**Required biaxial strain in the (001) plane for a given minimum direct gap of HfO2 (rutile)**

For HfO2 (rutile) I looked for the biaxial strain in the (001) plane that gives a minimum direct gap of 3.614 eV, accepting a deviation of up to 0.010 eV. The calculations were done with LDA in GPAW. Runs are available only at 0, +1.2, +2.4 and +3.6 %.

At +1.2 % the result is 3.755 eV. This is above the target, but one run alone does not show the trend. The second run, at +3.6 %, gives 3.619 eV. That is within tolerance, so I stopped there.